Which of 11 crystals of space group P-1 has a formation energy of −0.5531 eV/atom, within 0.1000 eV/atom? Candidates were calculated one at a time with PBE in CP2K 2026.2. Earlier calculations had already given the volume per atom of every candidate. These values are listed below.

```
candidate   volume per atom (Å³)
TiWMoSnS8                  21.31
RbSb2S4                    29.63
Rb4SnO4                    23.93
Si2GeSnO8                   9.55
Zr7N4O8                    12.50
Ta2NbWSe8                  21.99
LuGaAg2O4                  14.34
CaZrC4                     13.27
ZrTi2SiO8                  10.59
Zr2HfSnO8                  12.97
HfSiGeSnO8                 10.80
```

For crystals of space group P-1, a larger volume per atom had mostly gone with a higher formation energy in earlier results, and this was used to decide which candidate to try.

1. ZrTi2SiO8 came first and gave a formation energy of −2.9143 eV/atom.
2. Since the value fell short of the target, Rb4SnO4, with its larger volume per atom of 23.93 Å³, was taken next, giving −1.3779 eV/atom.
3. The value was below the target. A larger volume per atom was needed, and RbSb2S4, at 29.63 Å³, gave −0.4991 eV/atom.

That result was within the tolerance, and the search among the crystals ended with this one.